For ZnS (P6_3mc), we look for the biaxial strain in the (0001) plane that gives a density of 4.24 g/cm³ (within 0.01 g/cm³). Calculations with PET-MAD-S 1.6+D3(BJ) in UPET 0.3.1 will tell us. The answer must come from the settings we can actually run. Those are -1.6, -0.8, 0, +0.8 and +1.6 %, and only those.

We start at +0.8 %. The result is 4.15 g/cm³. We are too low at the moment. Recall that stretching a crystal usually lowers its density. This points us to -0.8 %, which gives 4.24 g/cm³. That meets the tolerance. No further runs are needed.